The band gap of GaAlP2 (P-4m2) should come to 1.414 eV, within 0.010 eV. Runs with PBE in VASP search for the strain along [110] under uniaxial stress that gives it. Settings are limited to -2.25, -1.5, -0.75 and 0 %.

Starting at −1.5 % gives 1.486 eV.

Too high. One run gives no direction, so the second is at −2.25 %, giving 1.408 eV. The run at −2.25 % gives 1.408 eV, which meets the target of 1.414 eV.